Among 11 crystals of two elements, we seek one whose band gap equals 7.6 eV within 0.3 eV, evaluating the candidates one after another with B3LYP in VASP. The calculations start from structures that had already been relaxed with r2SCAN. Each candidate's mean atomic mass, already known, appears in the table below.

| candidate | mean atomic mass (u) |
|---|---|
| TiO2 (P6_222) | 26.6 |
| ZnS (P6_3mc) | 48.7 |
| CoSi (P2_13) | 43.5 |
| SiO2 (P6_222) | 20.0 |
| HfO2 (P4_2/nmc) | 70.2 |
| SiC (zinc blende) | 20.0 |
| GaP (wurtzite) | 50.3 |
| SiS2 (I-42d) | 30.7 |
| CdS (P6_3mc) | 72.2 |
| KF (rock salt) | 29.0 |
| WSi2 (P6_222) | 80.0 |

Previous results for crystals of two elements suggest that their band gap mostly falls as the mean atomic mass rises, being smaller where the mean atomic mass is higher. This relation guided which candidates were tried.

The first calculation, for TiO2, yields 5.2 eV.

Since the result lies below the target, we turn to a crystal with a lower mean atomic mass, namely SiO2 (20.0 u), which yields 7.8 eV.

The search thus ends with this crystal as the one that was sought.